Finding the strain along [010] under uniaxial stress at which Bi4TeSeO4 (Cmmm) reaches a target density

We look for the strain along [010] under uniaxial stress at which Bi4TeSeO4 (Cmmm) has a density of 9.33 g/cm³. A difference of 0.01 g/cm³ is allowed. The runs use r2SCAN in VASP. The choice is limited to -1, 0, +1 and +2 %. A run at a setting in between is not possible.

The first run, at 0 %, gives 9.39 g/cm³. From physics we know that stretching a crystal usually lowers its density. The current value is too high, so we move to +2 %. The result is 9.28 g/cm³. The linear estimate from the last two runs is about +1.1 %. The closest setting we can use is +1 %. There the result is 9.33 g/cm³. The value matches 9.33 g/cm³ within the tolerance, and no further run is needed.